My aim is a crystal among 12 crystals that contain sodium with a longitudinal speed of sound of 4.47 km/s, give or take 0.09 km/s. I run PBEsol calculations in GPAW for one candidate after another.

The candidates are listed below with their known values of mean atomic mass.

```
candidate    structure  mean atomic mass (u)
Na3BiSe4         I-43m                  74.2
NaGa2AgSe4         I-4                  73.3
NaTl3       Cu3Au type                 159.0
NaLiCu2Se2        P4mm                  52.5
NaLiY2Se4         C2/m                  65.5
K2Na2PCl        Pmn2_1                  31.8
NaCdP           P6_3mc                  55.5
NaLiS         P6_3/mmc                  20.7
NaLiSe          P4/nmm                  36.3
Cs2NaInCl6       Fm-3m                  61.6
Na2CdSe2          Ibam                  63.3
NaCl         rock salt                  29.2
```

For crystals that contain sodium, the longitudinal speed of sound is mostly lower where the mean atomic mass is higher, according to earlier results. This guided my choice.

Starting with NaTl3, I get 2.05 km/s for the longitudinal speed of sound. Since the result is too low, I moved to NaGa2AgSe4, whose mean atomic mass is lower at 73.3 u. The result is 3.59 km/s. From a linear estimate over the last two runs, the mean atomic mass should be about 24.3 u. The closest remaining candidate is NaLiS at 20.7 u, which gives 5.71 km/s. A straight line through the last two results puts the target at a mean atomic mass of about 51.5 u. Of the remaining candidates, NaLiCu2Se2 comes nearest (52.5 u), and it gives 3.52 km/s. Drawing a straight line through the two latest results suggests a mean atomic mass of roughly 38.7 u. The closest remaining crystal is NaLiSe, at 36.3 u, which yields 4.45 km/s. This crystal is the one that matches the target of 4.47 km/s, so the search is complete.